Suppose we need the band gap of CaS (rock salt) to be 2.175 eV, to within 0.005 eV. At which strain along [001] under uniaxial stress does that happen? Calculations with PBEsol in VASP can tell us. In this tutorial, the only settings we can run are -2, -1, 0, +1 and +2 %.

Starting at 0 %, the result is 2.160 eV. This value is below the target, and one point alone does not show the direction to move. A second run at -1 % gives 2.128 eV.

That moved away from the target. We therefore switch to the other side and try +1 %, which gives 2.172 eV. That is within the tolerance of the target, so the search is finished.